The goal is to find, among 12 crystals that contain aluminium, a crystal whose longitudinal speed of sound is 6.3 km/s to within 0.1 km/s. The longitudinal speed of sound was computed with MACE-MPA-0 in MACE, candidate by candidate. These are the candidates, along with their mean atomic mass, which is already known:

| candidate | structure | mean atomic mass (u) |
|---|---|---|
| Al8CuPtIr2 | C222 | 71.6 |
| BaAl2P2 | P6_3/mmc | 50.6 |
| YAlO3 | R-3 | 32.8 |
| Al3Ga2As4P | Imm2 | 55.1 |
| Al2Ga2Sb3As | Pm | 79.2 |
| TaAlRu2 | Heusler | 102.5 |
| Al3Rh | Cu3Au type | 46.0 |
| TaAlPb2O6 | Fm-3m | 71.8 |
| AlIn3N4 | P-43m | 53.4 |
| Li4AlGa3O8 | C2 | 24.5 |
| AlGaIn4Sb6 | Pm | 107.2 |
| Al2InSb2As | Cm | 81.2 |

What helps here is that, in earlier results for crystals that contain aluminium, a higher mean atomic mass has mostly come with a lower longitudinal speed of sound. So the mean atomic mass can guide which one to check.

First up: Al8CuPtIr2, with a longitudinal speed of sound of 5.4 km/s.

That's below the target. Next is BaAl2P2, whose mean atomic mass is lower at 50.6 u, and it gives 5.9 km/s.

From the last two results, a linear estimate gives a mean atomic mass of about 33.8 u. Of the remaining crystals, YAlO3 is nearest with 32.8 u. Its result is 7.5 km/s.

Going by a straight line through the last two results, the target sits at roughly 46.2 u in mean atomic mass. Next is Al3Rh (46.0 u), the closest match left, at 6.3 km/s.

Al3Rh meets the target with 6.3 km/s, against 6.3 km/s, after four runs.